For SnTe (CsCl type), the pressure is varied until the density of states near the Fermi level comes to 0.56 states/eV per atom within 0.01 states/eV per atom. Method: r2SCAN, program: GPAW 26.7.0. Calculations can be carried out at 0, 2, 4 and 8 GPa and at no other settings.

At 0 GPa, 0.66 states/eV per atom is obtained. 2 GPa was chosen next, because the first run, made at one end of the range, had given a value that was too high and left settings on only one side. It gave 0.63 states/eV per atom.

The last two runs, joined by a straight line, put the target near 6.7 GPa. At 8 GPa, the nearest available setting, 0.56 states/eV per atom is obtained. This is within the tolerance, and the search ends.